I searched for the biaxial strain in the (010) plane at which the minimum direct gap of HC (Pbca) comes to 4.238 eV, with a tolerance of 0.005 eV, running rVV10 in the unnamed code. I can only run the calculations at 0, +0.75, +1.5 and +2.25 %, so the answer has to come from one of those settings.

First I tried 0 %. That gives 4.317 eV. With the first run placed at one end of the range of settings and its result too high, all remaining candidates lie on a single side. Among them, +0.75 % comes next, and it gives 4.279 eV.

Fitting a straight line to the last two points puts the target near +1.56 %, so I ran the closest available setting, +1.5 %, and got 4.241 eV. That is within the tolerance, so I stopped there.